# A step-by-step search among films with (100) faces that contain nitrogen for a target minimum direct gap

Here is our question. Which of 10 films with (100) faces that contain nitrogen has a minimum direct gap of 0.80 eV, within 0.08 eV? We calculate the minimum direct gap for one candidate at a time, using PBE in VASP. We already know the mean nearest-neighbour distance for every candidate from earlier calculations. Here they are.

```
candidate        crystal structure                   film  mean nearest-neighbour distance (Å)
YAlGaN3(100)                  P2_1                 15.3 Å                               1.9513
Sc3AlIn2N6(100)               C2/m                 20.3 Å                               2.1777
Y2Si3N4O3(100)             P-42_1m                 11.5 Å                               1.7607
Mg3PN(100)                    Pnma                  5.9 Å                               2.1309
ZnSiN2(100)                 Pna2_1                  5.3 Å                               1.7291
LiNO2(100)                    Imm2                  9.9 Å                               1.4472
AlNO4(100)                     I-4                  9.2 Å                               1.4165
CsCSN(100)                       –  8 Å, S at the surface                               1.8057
AlIn2N3(100)                Cmc2_1                 15.4 Å                               1.9867
Sc5InN6(100)                  C2/m                  6.8 Å                               2.2293
```

The mean nearest-neighbour distance is a good guide here. For films with (100) faces that contain nitrogen, earlier results show that a larger mean nearest-neighbour distance mostly means a smaller minimum direct gap. We choose candidates with this in mind.

We start with Y2Si3N4O3(100). The calculation gives 1.65 eV. This result is too high. So we pick a crystal with a larger mean nearest-neighbour distance. We choose AlIn2N3(100), whose mean nearest-neighbour distance is 1.9867 Å. It gives 0.77 eV. This crystal is the one we wanted. The search ends after two runs.